## Finding the right strain along the line at right angles to a shortest lattice vector under uniaxial stress for the film height of GeSnSb4Te8 (single layer)

The goal is to find the strain along the line at right angles to a shortest lattice vector under uniaxial stress at which the film height of GeSnSb4Te8 (single layer) comes to 11.27 Å, give or take 0.01 Å. The tool for this is PBE, run in VASP. The calculations could be run only at -1.6, -0.8, 0, +0.8 and +1.6 %.

The search begins at +0.8 %, which gives 11.31 Å. So far the value is too high. To learn which way to move, we also run at -0.8 %. That gives 11.38 Å.

By a linear estimate, the target lies near +1.71 %. The next run uses the closest setting, +1.6 %. It returns 11.27 Å. With 11.27 Å at +1.6 %, the target of 11.27 Å is met. Three runs were needed in all.